The question is at which biaxial strain in the (010) plane the minimum direct gap of Zn4TeSe2S (Pm) reaches 0.53 eV, within 0.02 eV. I approached it with PBEsol calculations in VASP. Runs are possible at -1.5, -0.75, 0, +0.75 and +1.5 % and at no other settings.

At 0 %, the calculation gives 0.71 eV. Because the result is too high and the trend is not yet known, I ran a second calculation at +1.5 %. The result was 0.52 eV. This meets the target within the tolerance. The search is complete after two runs. For reference, interpolation between the calculated points puts the exact value of 0.53 eV at roughly +1.421 %.